This section determines the pressure at which the lattice parameter c of Sr2Ti3PbO9 (P4/mmm) reaches 11.696 Å, within 0.020 Å. The question is answered by calculations with PET-OMat-S in UPET. For this purpose, computations are limited to the values 0, 4, 8 and 16 GPa.

The first run, at 16 GPa, gives 11.550 Å. The result so far is too low. The relation that pressure usually shortens the lattice parameters determines the side on which the search continues, and the calculation at 4 GPa yields 11.771 Å.

A straight line through the last two runs reaches the target at about 8.1 GPa. The nearest available setting is 8 GPa, which gives 11.691 Å. This value lies within the tolerance, and the search concludes.